This search targets an ionisation energy of 5.16 eV (within 0.01 eV) for SiC (wurtzite), varying the thickness of a hydrogen-capped film with (10-10) faces. All runs use r2SCAN in VASP. Runs can be performed at 5.3, 8, 10.7 and 13.3 Å, but not at any intermediate setting.

Our first run is at 13.3 Å and gives 5.11 eV. Our first choice was an extreme setting, and its result was too low. All remaining candidates therefore lie on one side, and 8 Å comes next, with a result of 5.16 eV. The run at 8 Å gives 5.16 eV and meets the target, so the search ends after two runs.